Candidate selection for a required maximum zone-centre phonon frequency without LO shift among crystals that contain germanium

Which of 10 crystals that contain germanium has a maximum zone-centre phonon frequency without LO shift of 364 cm⁻¹, within 5 cm⁻¹? Candidates are calculated one by one, using PET-OMat-S in UPET.

Values of mean nearest-neighbour distance from earlier calculations are available for all candidates and are given here.

```
candidate            mean nearest-neighbour distance (Å)
Pt2Ir2SiGe3 (Pm)                                    2.48
Ni6Si5Ge (Pmm2)                                     2.35
Ge2SeS (P4/mmm)                                     2.78
Zr4Si3Ge (P2/m)                                     2.73
PdRu3Ge4 (Pm)                                       2.49
Mo2SiGe3 (Amm2)                                     2.66
Co3Ge2Se2 (R-3m)                                    2.38
HfNiSiGe (Pm)                                       2.47
MgNi2AgGe2 (Pmn2_1)                                 2.51
Li2MgGe2Pb (R3m)                                    2.71
```

The selection draws on earlier results for crystals that contain germanium, in which a larger mean nearest-neighbour distance has mostly been accompanied by a lower maximum zone-centre phonon frequency without LO shift.

1. Starting with MgNi2AgGe2, the maximum zone-centre phonon frequency without LO shift comes out at 259 cm⁻¹.
2. The value falls short of the target. We therefore moved to Ni6Si5Ge, whose mean nearest-neighbour distance is smaller at 2.35 Å, and obtained 410 cm⁻¹.
3. From the last two results, a linear estimate puts the target at a mean nearest-neighbour distance of roughly 2.40 Å. Among those left, Co3Ge2Se2 is nearest with 2.38 Å. It yielded 365 cm⁻¹.

This crystal fits the target, and the search stops here.